### Finding the biaxial strain in the (0001) plane that gives GaInSbP (R3m) a chosen density

Our target is a density of 5.243 g/cm³ for GaInSbP (R3m), within 0.006 g/cm³. We vary the biaxial strain in the (0001) plane and calculate each setting with PET-OMAD-S in UPET. Here the calculation accepts only a few settings, namely -1.5, -1, -0.5 and 0 %.

We begin at 0 %, which gives 5.207 g/cm³.

The value so far is too low. Since stretching a crystal usually lowers its density, we move to −1 %, which gives 5.281 g/cm³.

The last two runs, joined by a straight line, put the target at about −0.49 %. We take −0.5 % as the nearest setting and find 5.244 g/cm³.

This is within the tolerance, so the search stops here.